Runs with PBEsol in VASP are used to find the strain along [010] under uniaxial stress at which Si5GeN8 (Pm) has a volume per atom of 10.74 Å³, to within 0.02 Å³. Calculations are available only at the following settings: -2.4, -1.2, 0, +1.2 and +2.4 %.

The first setting tried is 0 %, and the value there is 10.77 Å³. The next run uses −1.2 % and gives 10.69 Å³. This choice follows from the value so far being too high, since stretching a crystal usually gives it more volume. The search ends without a suitable setting. The target of 10.74 Å³ lies between the results for the adjacent settings −1.2 % and 0 %, yet both fall outside the tolerance. The closer of the two is 0 %, with 10.77 Å³. A straight line between them reaches the target at roughly −0.4 %.